This entry searches 8 films that contain tellurium for one with an ionisation energy of 3.8 eV, allowing 0.1 eV. I calculate candidates in turn with LDA, using SIESTA 5.4.2. Earlier calculations provide the mean nearest-neighbour distance for all candidates, listed here.

| candidate | crystal structure | film | mean nearest-neighbour distance (Å) |
|---|---|---|---|
| GaInTe5(100) | I-4 | 11.9 Å | 2.696 |
| NiPtTe2(11-20) | R3m | 3.9 Å | 2.486 |
| SnPb2TeSe2(110) | I4/mmm | 9.2 Å | 2.981 |
| Pb2TeS(010) | – | 8 Å, S at the surface | 2.947 |
| Zn2TeSe(11-20) | R3m | 8.3 Å | 2.462 |
| CaTe(110) | rock salt | 6.7 Å | 3.065 |
| Cd2TeS(110) | – | 9 Å, S at the surface | 2.568 |
| ZnHg2Te2Se(100) | Imm2 | 4.4 Å | 2.587 |

Among films that contain tellurium, the mean nearest-neighbour distance and the ionisation energy have mostly moved in opposite directions in earlier results: where the mean nearest-neighbour distance is larger, the ionisation energy is usually lower. The search uses this as a guide.

The calculation for Cd2TeS(110), the first candidate, gives 5.7 eV. Since the value is too high, a larger mean nearest-neighbour distance is needed. CaTe(110) has 3.065 Å and gives 3.8 eV. With this, the crystal that meets the target of 3.8 eV is found, and the search ends.